## Locating a prescribed maximum zone-centre phonon frequency without LO shift among crystals of space group P4/nmm

This section reports on a search among 12 crystals of space group P4/nmm for one with a maximum zone-centre phonon frequency without LO shift of 325.37 cm⁻¹, with a tolerance of 20.00 cm⁻¹. Each candidate is calculated in turn with PBEsol in VASP.

Each candidate's mean atomic mass, known beforehand, is given in the following table.

```
candidate    mean atomic mass (u)
HfCd                        145.4
Na2ScH4ClO4                  16.2
TiSi                         38.0
CdCoAs                       82.1
AlAg                         67.4
ScAg                         76.4
KLiSe                        41.7
TaRh                        141.9
WSiAs                        95.6
TaMoN                        97.0
HfGeTe                      126.2
WSe3                        105.2
```

Within crystals of space group P4/nmm, earlier results suggest that the maximum zone-centre phonon frequency without LO shift is mostly lower where the mean atomic mass is higher. The candidates are chosen with this in mind.

The first candidate is Na2ScH4ClO4, whose maximum zone-centre phonon frequency without LO shift comes out as 3497.03 cm⁻¹.

As the value is too high, the search moved to a higher mean atomic mass, taking HfCd (145.4 u). The outcome was 150.36 cm⁻¹.

From a linear estimate through the last two points, a mean atomic mass of about 138.6 u is expected to meet the target. TaRh, with 141.9 u, lies closest, and it gave 197.49 cm⁻¹.

Since the value falls short of the target, the next candidate was chosen with a lower mean atomic mass. This is HfGeTe, at 126.2 u, and the result was 211.67 cm⁻¹.

As the value is too low, the search moved to a lower mean atomic mass, taking WSe3 (105.2 u). The outcome was 334.43 cm⁻¹.

This identifies the crystal sought, and no further candidates need to be examined.